This search covers 15 films that contain rubidium. The goal is an ionisation energy of 9.04 eV, within 0.20 eV. Each candidate is calculated in turn with HSE06@PBE in GPAW. The input structures had been relaxed with PBE. Earlier calculations give the band gap for every candidate. They are listed here.

| candidate | crystal structure | film | band gap (eV) |
|---|---|---|---|
| RbLaO2(11-20) | R-3m | 5.6 Å | 2.70 |
| RbKY2F8(11-20) | – | 8 Å, Rb at the surface | 8.41 |
| CsRbGeF6(110) | F-43m | 6.4 Å | 8.24 |
| CsRbH2(11-20) | R-3m | 4.4 Å | 3.19 |
| RbNaICl(110) | P4mm | 12.9 Å | 4.76 |
| Rb5H4Cl(001) | I4/mmm | 6.2 Å | 3.66 |
| CsRbS(111) | – | 9 Å, Cs at the surface | 2.35 |
| CsRbO(11-20) | – | 8 Å, Rb at the surface | 1.64 |
| RbAu(110) | CsCl type | 14.8 Å | 0.97 |
| CsRbGa2S4(100) | C2 | 17.7 Å | 3.60 |
| Rb2SnF6(10-10) | P-3m1 | 5.4 Å | 7.56 |
| Cs3RbAg2Au6Se6(010) | – | 11 Å, Ag at the surface | 1.91 |
| RbAlO2(010) | Pna2_1 | 4.0 Å | 3.77 |
| Rb2KI3(001) | – | 11 Å, Rb at the surface | 4.80 |
| RbAuBr3(010) | C2/m | 11.2 Å | 1.64 |

Candidates are chosen with one trend in mind. In earlier results for films that contain rubidium, those with a larger band gap mostly show a higher ionisation energy.

Candidate one is CsRbO(11-20). Its calculated ionisation energy is 2.95 eV. This is too low. So a crystal with a larger band gap is next: CsRbGeF6(110), with 8.24 eV. It gives 9.88 eV. The linear estimate for the band gap is about 7.44 eV. Of the remaining crystals, Rb2SnF6(10-10) is closest, at 7.56 eV. The value is 9.00 eV. This matches the target of 9.04 eV within the tolerance. The search ends with this crystal.